# LiMg7 (P-6m2): setting the volume per atom by way of the biaxial strain in the (0001) plane

The question here is at which biaxial strain in the (0001) plane the volume per atom of LiMg7 (P-6m2) reaches 22.048 Å³, within 0.030 Å³, and we answer it with vdW-DF-C09 calculations in SIESTA. Keep in mind, though, that runs are possible at -1.5, -1, -0.5 and 0 % and nowhere in between.

We start at -1.5 %, which gives 21.542 Å³.

The value so far is too low, and since stretching a crystal usually gives it more volume, the next setting to try is -0.5 %, which gives 21.893 Å³.

The linear estimate from the last two runs is about -0.06 %. We take 0 %, as close as we can get, which gives 22.064 Å³.

This lands close enough to 22.048 Å³, so we are done after three runs.